# The volume per atom of crystals of space group P4/mmm: a search for a wanted value

Which of these 14 crystals of space group P4/mmm has a volume per atom of 12.479 Å³, within 0.300 Å³? To find out, we calculate the volume per atom candidate by candidate, with PBE in VASP. We already know the mean atomic mass of each crystal, and the table gives these values.

| candidate | mean atomic mass (u) |
|---|---|
| ScBN2 | 20.9 |
| AlTlNi2 | 87.2 |
| Nb2CoRu | 86.5 |
| AlNi | 42.8 |
| Fe6NiPt | 73.6 |
| AlCuMo2 | 70.6 |
| Cs2GePbBr6 | 102.5 |
| KYSn2O6 | 46.1 |
| LaTiTeO2 | 69.3 |
| Ca2CuAsO4 | 35.3 |
| Al4Ni12C | 48.5 |
| Li2Mg3As2S | 33.6 |
| Fe2CoRu | 67.9 |
| TiMo5 | 87.9 |

For crystals of space group P4/mmm, earlier results suggest a simple trend: the mean atomic mass and the volume per atom tend to rise together, so a higher mean atomic mass mostly means a larger volume per atom. We let this trend guide the search. Our starting candidate is AlCuMo2. Its volume per atom turns out to be 14.653 Å³. That lies above the target, so we look for a lower mean atomic mass. The choice is Fe2CoRu, whose mean atomic mass is 67.9 u, and the result is 12.357 Å³. Since this falls within the tolerance, this crystal is the answer, found after two runs.